**Volume per atom of Sr2NbRuO6 (P4/mmm) as a function of strain along [001] under uniaxial stress**

At which strain along [001] under uniaxial stress does the volume per atom of Sr2NbRuO6 (P4/mmm) reach 13.250 Å³, within 0.010 Å³? Calculations with SevenNet-0 in SevenNet 0.13.0 are used to find out. The available settings are limited to -2, -1, 0, +1 and +2 %.

The first run, at +2 %, gives 13.316 Å³. +1 % comes next, because the value is too high and stretching a crystal usually gives it more volume. This run gives 13.249 Å³.

This is close enough to 13.250 Å³, and the search ends. For exactly 13.250 Å³, interpolating between the runs gives a setting of about +1.01 %.